# Dependence of the strain normal to the plane of TiSiO4 (Cmmm) on biaxial strain in the (001) plane

Target: strain normal to the plane of TiSiO4 (Cmmm) equal to -2.07 % (tolerance 0.20 %). Varied: biaxial strain in the (001) plane. Method: rigid-ion Morse, LAMMPS 22 Jul 2025. Runs exist for -3, -1.5, +1.5 and +3 % only. Other settings are not covered.

The search starts at +1.5 %, which gives -1.09 %. The current value is too high. Since a crystal that is stretched in a plane usually gets thinner across it, the next setting is +3 %, which gives -2.04 %. This is within the tolerance, and the search ends.